Using r2SCAN in VASP, we search for the share of Br replaced by I that brings the lattice parameter a of LiBr (rock salt) to 5.61 Å, accepting any result within 0.03 Å. The setup allows runs at 0, 25, 50, 75 and 100 % only, and nothing in between.

A first run at 75 % yields 5.88 Å. The value is above the target. With only one point we cannot yet see the direction, so the next run was at 50 %, giving 5.76 Å. Taking a straight line through the last two runs, we expect the target near 19 %. The run at 25 %, the nearest setting available, gives 5.62 Å. That meets the target of 5.61 Å within the tolerance, which ends the search after three runs.